# Effective electron mass as a selection criterion for single layers

Among 8 single layers, which one has an effective electron mass of 0.6 mₑ, to within 0.1 mₑ? Candidates are calculated one after the other with r2SCAN in VASP 6.6.1. All calculations were performed on structures that had been relaxed beforehand with PBE+D3(BJ). Values of the minimum direct gap from earlier calculations are available for each candidate and are shown in the table below.

```
candidate	minimum direct gap (eV)
NiO2	1.920
CdMoTeO6	3.604
Sb2Te3	1.043
Mo2SeS3	1.815
BiSbS3	1.510
MoSe2	1.663
HfS2	2.423
ZrAsBr	2.065
```

For single layers, previous results indicate that the effective electron mass is mostly larger where the minimum direct gap is larger. The next candidate is chosen on this basis.

Starting with NiO2, the result obtained is 1.0 mₑ. This is too high, so a crystal with a smaller minimum direct gap is chosen next: BiSbS3, with a minimum direct gap of 1.510 eV. It gives 0.2 mₑ. A straight line through the last two results places the target at a minimum direct gap of about 1.715 eV. Of the remaining candidates, MoSe2 comes closest, at 1.663 eV, and gives 0.6 mₑ. This crystal meets the criterion, and no further candidates need to be examined.